**Picking one of the films with (100) faces that contain oxygen by its net spin moment per atom**

Here we search among crystals. There are 13 films with (100) faces that contain oxygen to choose from. We want a net spin moment per atom of 0.68 μB (within 0.02 μB). Each calculation uses VASP with PBE and covers one candidate. From earlier calculations, we have the following values of density of states near the Fermi level.

| candidate | crystal structure | film | DOS within 0.2 eV of the Fermi level (states/eV per atom) |
|---|---|---|---|
| VTeO(100) | Cmmm | 6.4 Å | 0.44 |
| V2SeO3(100) | – | 9 Å, Se at the surface | 0.46 |
| Ru3W3Se2O10(100) | – | 10 Å, Se at the surface | 0.45 |
| TiNbO4(100) | P-42_1m | 4.8 Å | 0.52 |
| VO2(100) | P4_2/mnm | 11.5 Å | 0.46 |
| IrSnO4(100) | Cmmm | 13.3 Å | 0.50 |
| VMnO4(100) | – | 10 Å, O at the surface | 0.21 |
| Ti3Nb3Se2O10(100) | – | 10 Å, Se at the surface | 0.50 |
| MoO2(100) | P4_2/mnm | 11.7 Å | 0.38 |
| CrMoO4(100) | Cmmm | 6.5 Å | 0.56 |
| TaVO4(100) | Cmmm | 13.2 Å | 0.42 |
| Ti3Nb3S2O10(100) | – | 10 Å, S at the surface | 0.45 |
| NbMnO4(100) | I-4m2 | 5.9 Å | 0.14 |

Among films with (100) faces that contain oxygen, a higher density of states near the Fermi level mostly goes with a smaller net spin moment per atom. This guides our choice.

1. First up: CrMoO4(100). We get a net spin moment per atom of 0.42 μB.
2. To bring the value up, the next candidate has a lower density of states near the Fermi level: TaVO4(100) (0.42 states/eV per atom). The result is 0.32 μB.
3. This is a setback. TaVO4(100) took us away from the target, against the rule of thumb. The density of states near the Fermi level alone does not decide the result. We go on. Since the value is too low, a crystal with a lower density of states near the Fermi level is chosen next. This is VMnO4(100), with 0.21 states/eV per atom, and it gives 0.66 μB.

This crystal meets the target, 0.68 μB, and we stop after three runs.